Searching crystals that contain strontium for a wanted maximum zone-centre phonon frequency without LO shift

The aim is to find, among 14 crystals that contain strontium, one with a maximum zone-centre phonon frequency without LO shift of 830.9 cm⁻¹, within 30.0 cm⁻¹. We calculate the maximum zone-centre phonon frequency without LO shift for one candidate at a time with PBEsol in VASP.

Earlier calculations give the volume per atom of each candidate, listed below.

```
candidate         structure  volume per atom (Å³)
SrC2                    P-1                  18.6
CsSrBr3    cubic perovskite                  41.1
SrZnSbF              P4/nmm                  21.3
SrCrO4             I4_1/amd                  15.3
BaSrTi2O6              Imm2                  12.3
SrRh2P2              I4/mmm                  17.8
SrSi2Pb2              P-3m1                  27.9
SrPtSb                P-6m2                  26.2
SrGa2                P6/mmm                  25.0
SrTi2SnO6              P4mm                  12.1
NaSrSb                P-62m                  31.1
Sr2PI                  R-3m                  33.4
SrCu2P2              I4/mmm                  16.2
SrZnCdAs2              P3m1                  23.6
```

Among crystals that contain strontium, a larger volume per atom has mostly gone with a lower maximum zone-centre phonon frequency without LO shift in earlier results, and the search uses that as a guide. First up is SrGa2. Its maximum zone-centre phonon frequency without LO shift comes out at 223.8 cm⁻¹. That is too low, so next comes a crystal with a smaller volume per atom: SrCrO4, at 15.3 Å³. It gives 930.7 cm⁻¹. Drawing a straight line through the last two points, the target should sit near a volume per atom of 16.7 Å³. SrCu2P2 is nearest among those left, with 16.2 Å³, and comes out at 322.5 cm⁻¹. No match this time. For the target (830.9 cm⁻¹), the results and the selection rule point to a volume per atom somewhere between 15.3 Å³ and 16.2 Å³, and none of the candidates left to try lies there. Closest so far: SrCrO4, with 930.7 cm⁻¹.